### Searching over biaxial strain in the plane normal to [001] for a target energy above the undeformed crystal in BAs (zinc blende)

At which biaxial strain in the plane normal to [001] does the energy above the undeformed crystal of BAs (zinc blende) come to 26 meV/atom, within 1 meV/atom? I answered this with r2SCAN calculations in the unnamed code. The settings are limited to -3, -2.5, -2, -1 and -0.5 %, so any run has to use one of them.

At -0.5 %, the first run gave 1 meV/atom.

The value so far is too low. Since the energy rises as the crystal is deformed further, I moved to -1 %, which gave 3 meV/atom.

The last step went the right way but not far enough, so I went on to -2 %. It gave 12 meV/atom.

That moved toward the target without reaching it. I continued to -2.5 % and got 18 meV/atom.

Since the last step helped but fell short, I moved on to -3 %, which gave 27 meV/atom.

Since this lies within the tolerance, no further runs were needed. The search took five runs in total.